## A target density among crystals that contain sulfur

The aim is to find, among 9 crystals that contain sulfur, one whose density comes to 7.9 g/cm³, within 0.2 g/cm³. I ran PET-OMat-S in UPET 0.3.1 for one candidate at a time.

Each candidate is listed below with its mean atomic mass, known in advance.

```
candidate     structure  mean atomic mass (u)
Nb2InAsS4         P-3m1                  63.0
Ni2Pd2Te2SeS       P3m1                  87.1
KScTeS              R3m                  60.9
Sn2Pb3Se2S3        C2/m                 111.3
Pb6SeS5           P-3m1                 123.5
ZnIn2SeS3            Cm                  67.2
Li8Te3S           Pm-3m                  39.2
Ta3Nb3Co2S12       P321                  66.2
ZnCoGe2S4        P4/mmm                  49.7
```

The choice of candidates follows earlier results for crystals that contain sulfur: there, those whose mean atomic mass is higher mostly have a density that is higher as well. First I calculated Ta3Nb3Co2S12 and got 6.5 g/cm³. That is too low, so I moved to a crystal with a higher mean atomic mass: Ni2Pd2Te2SeS, at 87.1 u. It gave 7.9 g/cm³. The value is close enough to 7.9 g/cm³, so this crystal is the one I wanted, found after two runs.